### Screening crystals of space group P3m1 that contain selenium by effective hole mass

There are 10 crystals of space group P3m1 that contain selenium to choose from, and the one wanted has an effective hole mass of 0.24 mₑ, to within 0.02 mₑ. Its effective hole mass is found by calculations with GLLB-SC in GPAW, done for one candidate after another. Before these calculations, the crystal structures were relaxed with PBE, which is another method.

Earlier calculations give the minimum direct gap for every candidate, as shown in the following table.

| candidate | minimum direct gap (eV) |
|---|---|
| Zn2TeSe | 0.962 |
| Zn2Be2SeS3 | 3.368 |
| Sr3SiSe | 1.786 |
| Cd4SeS3 | 1.742 |
| MgHg2SeS2 | 0.829 |
| Zn3SeS2 | 2.560 |
| Pb8Te3Se4S | 1.835 |
| Zn2Cd2SeS3 | 2.147 |
| Ge3TeSeS | 0.982 |
| Mg2Zn2SeS3 | 3.106 |

The choice of candidates was guided by a trend seen in earlier results for crystals of space group P3m1 that contain selenium: those with a larger minimum direct gap mostly have a larger effective hole mass. The first calculation is for Sr3SiSe and gives 0.76 mₑ. The result lies above the target, so MgHg2SeS2 is tried next, as its minimum direct gap is smaller (0.829 eV). It gives 0.21 mₑ. The last two results give a straight line. The target lies at a minimum direct gap of about 0.881 eV. Of the candidates left, Zn2TeSe is closest (0.962 eV). It gives 0.24 mₑ. This result is close enough to the target of 0.24 mₑ, so the search ends with this crystal after three runs.